**Strain along [11-20] under uniaxial stress required for a target band gap in KNbO3 (R3m)**

For KNbO3 (R3m), runs with PBE in VASP 6.6.1 were used to locate the strain along [11-20] under uniaxial stress that gives a band gap of 1.9 eV ± 0.1 eV. The search is restricted to the computed settings, namely -2.4, -1.6, -0.8 and 0 %.

At 0 %, the initial calculation yields 2.5 eV.

A value that is too high at the outermost setting leaves only one direction open. This was the outcome of the first run, and the search continued with -0.8 %, which gave 2.3 eV.

On a straight line through the last two results, the target lies at approximately -2.40 %. At -2.4 %, the closest available setting, the value is 1.9 eV.

This is within the tolerance, and the search ends here.